This entry tracks a search for the strain along [1-100] under uniaxial stress that brings the volume per atom of W3Te4Se2 (P3m1) to 24.239 Å³, within 0.030 Å³, using rev-vdW-DF2 calculations in VASP 6.6.1. Bear in mind that we can only look at -1.6, -0.8, 0, +0.8 and +1.6 %, since those are the settings for which runs can be done here.

The search begins at 0 %, which gives 24.506 Å³. The value so far is too high. Since stretching a crystal usually gives it more volume, the next setting to try is -0.8 %, which gives 24.379 Å³.

A straight-line estimate through the last two runs lands at about -1.68 %. Since -1.6 % is the nearest available setting, that was run next, giving 24.251 Å³. This is within the tolerance of the target, so the search stops here after three runs.